The aim is the biaxial strain in the (0001) plane at which Ge7Sn (P3m1) has a density of 5.10 g/cm³, to within 0.03 g/cm³. Calculations use PBE in GPAW. Only the settings -3, -1.5, 0, +1.5 and +3 % are available for calculation, and no values in between can be run.

The search begins at −1.5 %, with a result of 5.25 g/cm³. It is known that stretching a crystal usually lowers its density. Because the current value is too high, the next run used +1.5 % and obtained 5.00 g/cm³. The last two runs, joined by a straight line, point to about +0.3 %. At 0 %, the nearest available setting, the result is 5.12 g/cm³. Since the result is within the tolerance, the search ends.